The target is a band gap of 1.01 eV for ZnGeP2 (chalcopyrite), with a tolerance of 0.01 eV. We vary the biaxial strain in the plane normal to [001] and calculate each setting with PBE in the unnamed code. Only the settings 0, +1.5, +2.25 and +3 % can be computed, and the search is restricted to these values.

A first run at 0 % yields 1.14 eV.

Because the first run already sat at the end of the range and came out too high, every remaining setting lies on one side of it. We therefore continued with +1.5 % and obtained 1.01 eV. This is within the tolerance, so the search ends here.